The strain normal to the plane of MnCoO3 (R-3) depends on the biaxial strain in the (0001) plane, and the task is to find the setting at which it equals −0.7 % within 0.2 %. All calculations use PBEsol in VASP. It should be kept in mind that the runs are restricted to the settings -1.6, -0.8, +0.8 and +1.6 %.

As a starting point, a run at −1.6 % yields 1.5 %.

So far the value is too high. Since a crystal that is stretched in a plane usually gets thinner across it, the next setting should lie on the side that corrects this, and +0.8 % was chosen. It gave −0.8 %.

This result lies close enough to the target, so no further runs are needed.

Between the runs, an interpolation places the exact value of −0.7 % at about +0.696 %.